The goal is a density of states near the Fermi level of 0.58 states/eV per atom for CoGe2 (rutile), with a tolerance of 0.01 states/eV per atom, and the setting we vary is the biaxial strain in the (001) plane. Each run is an AM05 calculation in VASP 6.6.1. The set of possible runs is limited to 0, +1, +2 and +3 %.

At 0 %, the first calculation comes out at 0.49 states/eV per atom. So the opening run was at the edge of the range, and it gave too low a value. There is no room to go further out, which means every remaining candidate is on one side. We take +2 % next and get 0.59 states/eV per atom. So the result falls within the tolerance, and the search is finished after two runs.